**Picking one of the crystals that contain zirconium by its degree of spin polarisation near the Fermi level**

The target is a degree of spin polarisation near the Fermi level of 49 %, with a tolerance of 2 %. There are 10 crystals that contain zirconium to choose from. We calculate them one at a time, with PBE in SIESTA. The crystal structures were relaxed before these calculations. This was done with another method, PBEsol. Here are the candidates with their mean atomic mass. These values are known in advance.

```
candidate           mean atomic mass (u)
ZrTiCr2N4 (Pmm2)                    37.4
ZrVCo4Si4 (C2/m)                    49.0
Sr2ZrRuO6 (I4/m)                    46.4
ZrHfVN3 (Imm2)                      60.4
ZrTi2PbO6 (I-42m)                   49.0
ZrCoNiSi2 (I-4m2)                   53.0
Zr2VN3 (Immm)                       45.9
ZrMnC (I-4m2)                       52.7
Zr3Co3SiGe2 (P-6)                   69.3
ZrCo2PbO6 (P4/mmm)                  51.2
```

Earlier work on crystals that contain zirconium gives us a hint. If the mean atomic mass is higher, the degree of spin polarisation near the Fermi level is mostly lower. We follow this hint when choosing.

1. The first candidate is Zr2VN3. Its degree of spin polarisation near the Fermi level comes out as 27 %.
2. The value lies below the target. The next candidate should have a lower mean atomic mass. ZrTiCr2N4 has 37.4 u, and it gives 50 %.

That is a match. The crystal meets the target of 49 %, and the search ends after two runs.